The question is which pressure gives Al4GaAsP4 (R3m) a mean nearest-neighbour distance of 2.34 Å, with a tolerance of 0.01 Å. LDA calculations in CP2K settle it. Only the settings 0, 2, 4, 6 and 8 GPa are available for calculation, and no values in between can be run.

A first run at 4 GPa yields 2.32 Å. It is known that pressure usually brings the atoms closer together. Because the current value is too low, the next run used 2 GPa and obtained 2.34 Å. That result is within the tolerance, and the search stops after two runs.